For a set of 10 crystals that contain bismuth, the task is to find one with a band gap of 2.103 eV, within 0.100 eV. Candidates are calculated one by one with PBE in GPAW 26.7.0. Earlier calculations give the following values of formation energy for the candidates.

| candidate | structure | formation energy (eV/atom) |
|---|---|---|
| LaScBi2O6 | R3 | -2.273 |
| BiFeO3 | R3m | -1.176 |
| AlInBiSb | R3m | -0.051 |
| Zr4BiSb3O14 | R-3m | -2.280 |
| Ba3Ca2Bi3 | P-4m2 | -0.642 |
| AlBiAsP | P3m1 | -0.121 |
| In2Bi | P6/mmm | 0.066 |
| Li3Bi | P6_3/mmc | -0.542 |
| MnRhBiAs | P3m1 | -0.072 |
| ScBiO3 | R3c | -2.349 |

Earlier results for crystals that contain bismuth show that those with a higher formation energy mostly have a smaller band gap. This was used to guide the choice of the next candidate.

Starting with AlBiAsP, the calculated band gap is 0.000 eV.

Since the value is too low, the next candidate is Zr4BiSb3O14, with a lower formation energy of -2.280 eV/atom. Its result is 2.119 eV.

This crystal is therefore the one the search was looking for.